Using UPET and PET-OMAD-S, the Young's modulus of 9 crystals that contain selenium is calculated candidate by candidate until one reaches 16.54 GPa within 2.00 GPa. Earlier calculations give the following values of volume per atom for the candidates.

| candidate | structure | volume per atom (Å³) |
|---|---|---|
| Zn4Cd4TeSe3S4 | Pm | 24.11 |
| MgCdTeSe | P4/mmm | 24.09 |
| K2SeBr6 | Fm-3m | 30.78 |
| Mg2Hg2Te2SeS | Pmm2 | 29.52 |
| Cd6Se5S | P31m | 27.56 |
| AlGaAg2Se2S2 | P-4 | 22.43 |
| Sn4Te2SeS | C2/m | 27.84 |
| Mg4Se3S | Pm-3m | 19.53 |
| SnPb2Se3 | P-3m1 | 27.75 |

For crystals that contain selenium, a larger volume per atom mostly goes with a lower Young's modulus, as earlier results show. We use this to choose.

To start, we take Cd6Se5S, which gives 39.90 GPa. To bring the result down, the search picks a crystal with a larger volume per atom: Mg2Hg2Te2SeS (29.52 Å³). It gives 31.71 GPa. Too high, then. Next is K2SeBr6, whose volume per atom of 30.78 Å³ is larger, and it yields 17.77 GPa. Here we have found the crystal in question, and no further run is needed.